**Finding the share of Cl replaced by Br that gives KCl (rock salt) the wanted lattice parameter a**

The goal is a lattice parameter a of 6.382 Å for KCl (rock salt), within 0.020 Å. We change the share of Cl replaced by Br and calculate the lattice parameter a with r2SCAN, using the unnamed code. The available settings are 0, 25, 50, 75 and 100 %. No other values can be used.

First we calculate at 0 %. This gives 6.293 Å.
The first run used the setting at one end of the range, and its value is too low. Only settings on one side are left. The next run uses 50 %. It gives 6.463 Å.
A straight line through the last two runs reaches the target at about 26 %. The nearest available setting is 25 %. It gives 6.381 Å.
This lies within the tolerance. The search took three runs.